Finding the pressure that gives NaLiNb2O6 (R3) a chosen lattice parameter a

I want to find the pressure at which NaLiNb2O6 (R3) has a lattice parameter a of 5.3385 Å, within 0.0060 Å. For this I use PBEsol in Quantum ESPRESSO. My calculations are limited to the following settings: 0, 2, 4 and 8 GPa.

Starting at 2 GPa, I find 5.3076 Å.
The current result is too low. I use the fact that pressure usually shortens the lattice parameters, so 0 GPa is the natural next step. It gives 5.3414 Å.
At 0 GPa, with 5.3414 Å, the target of 5.3385 Å is met after two runs.
Interpolating between the runs, I would expect exactly 5.3385 Å at about 0.17 GPa.